### Finding the biaxial strain in the (100) plane that gives CoPtRuSi6 (Imm2) a desired mean nearest-neighbour distance

We ask at which biaxial strain in the (100) plane the mean nearest-neighbour distance of CoPtRuSi6 (Imm2) reaches 2.3459 Å, within 0.0010 Å, and answer this with PBEsol calculations in SIESTA. Runs are available at -0.75, 0, +0.75 and +1.5 % and at no other settings.

The first run, at 0 %, gives 2.3303 Å. The value so far is too low. Since stretching a crystal usually moves its atoms apart, the next run moved to +0.75 %, which gave 2.3379 Å. Following a straight line through the two most recent runs, we expect the target around +1.54 %. At +1.5 %, the nearest available setting, we obtain 2.3461 Å. This is within the tolerance of the target value, so the search ends here after three runs.